**Finding the biaxial strain in the (010) plane that gives Cu5AuSn6 (C2/m) its wanted mean nearest-neighbour distance**

Which biaxial strain in the (010) plane gives Cu5AuSn6 (C2/m) a mean nearest-neighbour distance of 2.683 Å, within 0.005 Å, is the question here, and calculations with PBE in VASP settle it. We restrict the runs to -3, -1.5, 0, +1.5 and +3 %, and no intermediate settings are computed.

A first run at 0 % returns 2.634 Å. The value so far is too low. Since stretching a crystal usually moves its atoms apart, the search moves to +1.5 %, which gives 2.658 Å. From the last two runs, a linear estimate gives about +3.1 %. The nearest setting we can use is +3 %, which yields 2.684 Å. This is within the tolerance of the target value, so the search ends.